At which biaxial strain in the (001) plane does the mean nearest-neighbour distance of Ca6As2Br3Cl3 (Pmmm) come to 2.83 Å, within 0.01 Å? The question was answered with PET-OMat-S+D3(BJ) calculations carried out in UPET 0.3.1. Runs are available at -4.5, -3, -1.5 and 0 % and at no other settings, which means the setting in question can only be one of these.

Starting at 0 %, the calculation gives 2.87 Å. It is known that stretching a crystal usually moves its atoms apart. With the current value too high, this pointed the search toward -1.5 %, and the run there gave 2.83 Å. That is close enough to 2.83 Å to fall within the tolerance, and no further runs were needed.